We are looking for a crystal among 13 crystals that contain tantalum whose density of states near the Fermi level is 0.704 states/eV per atom, to within 0.010 states/eV per atom. Each candidate is calculated with MS-B86bl in VASP, one after the other.

For each candidate, the volume per atom is known from previous calculations, as listed below.

| candidate | volume per atom (Å³) |
|---|---|
| TaAlCoIr (P4mm) | 13.608 |
| TaW2Mo3 (P4/mmm) | 15.943 |
| TaNiGe (P6_3mc) | 14.205 |
| Ta4W5 (P-3m1) | 16.495 |
| ZrTaCo4Si4 (Cmmm) | 12.862 |
| Ti2TaMo3 (P4/mmm) | 16.015 |
| TaAlCoPt (P4mm) | 13.740 |
| TaW (Fd-3m) | 16.576 |
| HfTaAl4 (F-43m) | 16.445 |
| TaNbN2 (P-3m1) | 10.786 |
| Ta3Cu4 (I4/mmm) | 14.260 |
| TaAlCoRu (P4mm) | 13.783 |
| TaGe (Cmcm) | 16.508 |

Within crystals that contain tantalum, earlier results link a larger volume per atom to a higher density of states near the Fermi level in most cases. This relation shapes the choice of candidates.

The search begins with TaGe, with a density of states near the Fermi level of 0.572 states/eV per atom. The target lies higher, so we went to a crystal with a larger volume per atom: TaW, at 16.576 Å³, which gives 0.696 states/eV per atom. This is within the tolerance, so this crystal is the one sought.